The task is to find the biaxial strain in the (001) plane at which the volume per atom of C (diamond) reaches 5.652 Å³, within 0.008 Å³. Each run is a PBE calculation in VASP. Calculations can be performed at -0.5, 0, +0.5 and +1 % only.

A first calculation at 0 % gives 5.704 Å³.

The current value is too high. Since stretching a crystal usually gives it more volume, the next run uses -0.5 %, which gives 5.654 Å³. That lies within the tolerance, which ends the search.